The aim is to find the share of S replaced by Te at which InS (single layer) attains a band gap of 1.824 eV (tolerance 0.040 eV). Calculations with PBEsol in Quantum ESPRESSO are used to answer this. Results can be obtained at 0, 25, 50, 75 and 100 %. Intermediate or additional settings are not available.

A first calculation is made at 75 %, with the result 1.426 eV.
This is too low. As a single run does not show which direction to take, a second run is made at 25 %. It gives 1.830 eV.
The value is sufficiently close to the target of 1.824 eV, and the search is complete after two runs.